# Screening crystals of space group P-3m1 for a target elastic constant C12

Task: find which of 11 crystals of space group P-3m1 has an elastic constant C12 of 151.9 GPa, within 4.0 GPa. The elastic constant C12 is calculated for one candidate at a time with PET-OMat-S in UPET.

The mean nearest-neighbour distance of every candidate is known from earlier calculations and is listed below.

```
candidate,mean nearest-neighbour distance (Å)
BaPb2S3,3.06
HfTi3AlN3,2.22
Hf2VO6,2.13
HfNb2CN2,2.21
ZnPb2TeSe2,2.97
Ta4V6GaSi,2.59
Y2O3,2.28
HfPdTe4,2.80
Zr3Al2W3C4,2.30
Hf2TiCrN4,2.20
Ga2InN3,2.19
```

Among crystals of space group P-3m1, earlier results show that a larger mean nearest-neighbour distance mostly goes with a lower elastic constant C12. This guides the choice of candidates. Run 1: Ta4V6GaSi, giving 134.5 GPa. The result lies below the target, so the search moves to a smaller mean nearest-neighbour distance. Zr3Al2W3C4, at 2.30 Å, gives 102.0 GPa. Zr3Al2W3C4 runs against the heuristic: its result lies further from the target. Other factors than mean nearest-neighbour distance matter, so the search continues. To raise the result, Hf2VO6 is tried, with a smaller mean nearest-neighbour distance of 2.13 Å. It gives 149.8 GPa. The crystal therefore meets the target 151.9 GPa, which completes the search.